At what biaxial strain in the (001) plane does the maximum atomic spin moment of Ba4FeNiO8 (Pc) reach 2.589 μB, within 0.004 μB? Calculations with PBE in the unnamed code answer the question. The calculations could be run only at 0, +0.75, +1.5 and +2.25 %.

We start at 0 %. The result is 2.446 μB.

Starting at one end of the range gave a value below the target. The search can now only go in one direction. It continues with +1.5 %. The result there is 2.578 μB.

The step helped, but it fell short. We go further, to +2.25 %. There the value is 2.587 μB.

The value falls within the tolerance. With three runs, the search is complete.